We determine the biaxial strain in the (110) plane at which the mean nearest-neighbour distance of BN (zinc blende) reaches 1.5659 Å to within 0.0005 Å, using PBEsol calculations in VASP 6.6.1. No settings other than 0, +1, +2 and +3 % were included in the calculations.

An initial run at +3 % yields 1.5717 Å.

The present value is too high. Because stretching a crystal usually moves its atoms apart, the appropriate next setting is +2 %, and this yields 1.5689 Å.

A linear estimate from the two latest runs gives approximately +0.9 %. Running at the nearest available setting, +1 %, yields 1.5656 Å.

The result agrees with 1.5659 Å to within the tolerance, so the search ends here, after three runs in total.